**Matching a wanted volume per atom within crystals that contain copper**

The task is to pick out, from 11 crystals that contain copper, one with a volume per atom of 12.06 Å³ within 0.50 Å³. The candidates are calculated singly with rVV10 in the unnamed code. Here is the mean atomic mass of each candidate, which we already know:

```
candidate     structure  mean atomic mass (u)
In2CuO4          spinel                  51.0
CuH12C4I2N20       P4nc                  16.9
Cu2C2SN2O            Pm                  28.4
Sr2CuI2Cl4       I4/mmm                  70.5
CuGeSe2            P4mm                  73.5
CuBi          NiAs type                 136.3
NiCuAgSn           Pmmm                  87.2
YCu           CsCl type                  76.2
ZnCuO2           P2_1/m                  40.2
CsLiCuF4         P4/mmm                  39.9
CoCuH4O4            P-1                  19.1
```

For crystals that contain copper, past results suggest that a larger volume per atom usually comes with a higher mean atomic mass. We pick candidates with that in mind.

1. We began with YCu, whose volume per atom comes out at 21.16 Å³.
2. That is too high, so we moved to a crystal with a lower mean atomic mass: Cu2C2SN2O, at 28.4 u. It gives 16.09 Å³.
3. To bring the value down to the target, we chose a crystal with a lower mean atomic mass, namely CuH12C4I2N20 at 16.9 u. The result is 12.26 Å³.

With that, we have found the crystal we wanted, and no further candidates need checking.